The question was at which biaxial strain in the (001) plane MgGa4CdO8 (F-43m) would have a strain normal to the plane of 1.3 %, to within 0.3 %. Calculations with SevenNet-0+D3(BJ) in SevenNet were used to answer it. We were able to run the calculations at -2, -1, +1 and +2 % and at no other settings.

I started at −2 %, which gave 2.9 %.

At this point the value was too high. From physics, a crystal that is stretched in a plane usually gets thinner across it. Following this, +1 % was run next and gave −1.4 %.

A linear estimate based on the last two runs gave about −0.9 %. The run at the nearest available setting, −1 %, gave 1.4 %.

The run at −1 % gave 1.4 %, which met the target of 1.3 %. In total, three runs were needed.

The following table summarises the runs described above in the order in which they were performed.

\begin{tabular}{lr}
\hline
strain (\%) & normal strain (\%) \\
\hline
-2 & 2.9 \\
1 & -1.4 \\
-1 & 1.4 \\
\hline
\end{tabular}